To identify which of 8 crystals of space group Cmmm that contain oxygen has a Young's modulus of 443 GPa within 4 GPa, we compute the Young's modulus of individual candidates sequentially with MACE-MPA-0 in MACE.

The following table gives the mean nearest-neighbour distance of the candidates, taken from previous calculations.

```
candidate  mean nearest-neighbour distance (Å)
Na6CuAuO4                                 2.12
Si3GeO8                                   1.79
NbIr2RuO8                                 2.00
WMo2O9                                    1.93
Ba2YNi4O8                                 2.08
IrRuO4                                    1.98
HfTiS2O2                                  2.19
ZrSnO4                                    2.10
```

Among crystals of space group Cmmm that contain oxygen, previous calculations indicate that a larger mean nearest-neighbour distance generally accompanies a lower Young's modulus, and the selection is made accordingly.

For the first candidate, Ba2YNi4O8, the calculation yields 140 GPa. This result is too low, so a crystal with a smaller mean nearest-neighbour distance is chosen next: Si3GeO8, with a mean nearest-neighbour distance of 1.79 Å. It gives 444 GPa. Accordingly, this is the crystal in question, and the search ends here.